The question here is which of 10 crystals of space group Cm has a mean nearest-neighbour distance of 2.8094 Å, within 0.0500 Å. We calculate the mean nearest-neighbour distance one candidate at a time, with rev-vdW-DF2 in Quantum ESPRESSO.

The table below lists the mean atomic mass of each candidate, which is already known.

```
candidate     mean atomic mass (u)
Mg3GeO4                      26.19
PbTe3S                      124.41
B3AsN2                       22.56
TiPt2SnSe6S2                 91.22
AlB2N3                       15.10
Cd2Si2P3I3                   75.46
Cd2Si2Sb3I3                 102.70
GaIn5Se4S2                   85.32
Cd2Si2As3I3                  88.65
Al3InSe4                     63.96
```

For crystals of space group Cm, earlier calculations suggest that mean atomic mass and mean nearest-neighbour distance tend to rise together. The choice of the next candidate follows this trend.

Our first calculation is for Al3InSe4, with a result of 2.4747 Å. Below target. Going to a higher mean atomic mass, we calculate Cd2Si2As3I3 (88.65 u) and get 2.6817 Å. A straight line through the last two results puts the target at a mean atomic mass of about 103.88 u. Of the candidates left, Cd2Si2Sb3I3 comes nearest with 102.70 u, and it gives 2.8113 Å. This crystal meets the target within the tolerance. The search took three runs in total.